Among 13 crystals that contain scandium, we seek one with an effective hole mass of 2.01 mₑ within 0.07 mₑ. The effective hole mass is calculated for one candidate at a time with PBE in VASP 6.6.1.

Previously calculated values of the minimum direct gap are available for all candidates and are reported in the table that follows.

```
candidate          minimum direct gap (eV)
YSc2In2N5 (Cm)                        1.40
Sc2ZrS2N2 (P-6m2)                     0.76
CaSc2TiO6 (R3)                        3.44
La2LuScO6 (P3m1)                      3.67
Sc2Al3BiO9 (Cmmm)                     2.01
ScInCdO4 (Imma)                       1.93
Lu2ScInN4 (R3m)                       1.72
ScCoO3 (R-3c)                         0.42
Sc4InB2N7 (Cm)                        0.88
Sc3Al4InN8 (R-3m)                     1.41
Sc2O3 (R3m)                           3.57
NaScTi2O6 (I-42m)                     2.08
Sc4In3N7 (C2/m)                       1.70
```

Earlier results for crystals that contain scandium show that those with a larger minimum direct gap mostly also have a larger effective hole mass. This tendency guides the choice of candidates.

The first candidate is Lu2ScInN4, with a calculated effective hole mass of 0.41 mₑ. With the result too low, La2LuScO6 is selected for its larger minimum direct gap (3.67 eV). Its calculated value is 2.22 mₑ. Drawing a straight line through the last two points, the target corresponds to a minimum direct gap near 3.44 eV. Of those left, CaSc2TiO6 is closest at 3.44 eV, and its result is 2.01 mₑ. With this result, the desired crystal has been found after three runs in total.